**Screening of crystals of space group Pnnm for a chosen density**

This section looks among 12 crystals of space group Pnnm for one whose density lies within 0.40 g/cm³ of 3.42 g/cm³. Each candidate was calculated in turn with PET-MAD-S 1.6 in UPET 0.3.1.

The candidates and their known mean atomic masses are as follows.

```
candidate  mean atomic mass (u)
SnC                       65.36
Bi2SO2                    96.40
HfMoN2                    75.61
FeAs2                     68.56
NbMoN2                    54.22
ZnCl2                     45.43
OsP2                      84.06
CaCl2                     36.99
OsSb2                    144.58
RuBi2                    173.01
CoTe2                    104.71
Mg2C3                     16.93
```

Earlier results for crystals of space group Pnnm show that those with a higher mean atomic mass mostly have a higher density, and I used this to guide the choice.

I began with Bi2SO2, which gave 8.93 g/cm³. To bring the value down, I chose Mg2C3, whose mean atomic mass is lower at 16.93 u. Its result was 2.23 g/cm³. A straight line through the last two results put the target at a mean atomic mass of about 31.04 u. Of the remaining candidates, CaCl2 came nearest (36.99 u) and gave 2.18 g/cm³. Contrary to the rule, CaCl2 took the value further from the target, which shows that the mean atomic mass alone does not decide. As the result was below the target, the next candidate needed a higher mean atomic mass. NbMoN2, with 54.22 u, gave 8.64 g/cm³. From the last two results, a linear estimate pointed to a mean atomic mass of about 40.30 u. Among the remaining candidates, ZnCl2 was closest, with 45.43 u, and its result was 3.61 g/cm³. This crystal is the one that was sought, and the search ended after five runs.